Using SevenNet-0 in SevenNet, candidates among 11 crystals that contain nitrogen are calculated one by one until one has a bulk modulus within 8.0 GPa of 164.5 GPa.

For each candidate, earlier calculations provide the volume per atom:

```
candidate,structure,volume per atom (Å³)
Sc2Al3GaN6,P4mm,9.8
Ti4CrN5,R-3m,9.6
Ga5SbP2N2,R3m,18.9
Ti6CN5,C2/m,9.7
TiSi2GeN4O2,P1,13.6
Y3GaN4,R-3m,13.5
WN,wurtzite,11.9
YSc2AlInN5,C2/m,11.9
AlGa3In2N6,P1,12.8
Ga6AsN5,P31m,13.5
WMo3N4,P-6m2,10.2
```

Among crystals that contain nitrogen, a larger volume per atom has mostly gone with a lower bulk modulus in earlier results, so the search uses this as a guide.

Candidate one, Ga6AsN5, has a bulk modulus of 107.4 GPa.

Too low. Next is WN, chosen for its smaller volume per atom of 11.9 Å³, and it gives 292.9 GPa.

From the last two results, a linear estimate points to a volume per atom of about 13.0 Å³. Of the remaining crystals, AlGa3In2N6, at 12.8 Å³, is nearest. It gives 162.8 GPa.

Here the crystal meets the target of 164.5 GPa, and no further candidates need checking.